# A screen of crystals of space group Cmcm that contain boron for a chosen volume per atom

To find a crystal among 13 crystals of space group Cmcm that contain boron with a volume per atom of 8.2 Å³ to within 0.2 Å³, sequential PBE calculations were carried out in VASP 6.6.1.

For all candidates, the mean atomic mass was available beforehand and is listed below.

```
candidate   mean atomic mass (u)
Cr3PtB2C                    55.0
Cr2B2C                      27.5
MoB                         53.4
ScMn2OsB4                   48.5
Cr2RuB2                     45.3
Zn6NiIr5B3                  96.3
Fe2PtBC                     65.9
MnB                         32.9
Cr2PtBC                     64.4
SmFe2SiB                    60.2
DyCr2BP                     61.7
LuMn2SiB                    64.7
VMn2BAs                     49.3
```

Earlier results for crystals of space group Cmcm that contain boron showed that those with a higher mean atomic mass mostly had a larger volume per atom. This trend guided the choice of candidates.

For Cr2RuB2, calculated first, the volume per atom came out as 9.6 Å³.

This result was too high, so a crystal with a lower mean atomic mass was taken next: MnB, with 32.9 u, gave 8.3 Å³.

This crystal was accordingly the one sought, and no further candidates were examined after two runs.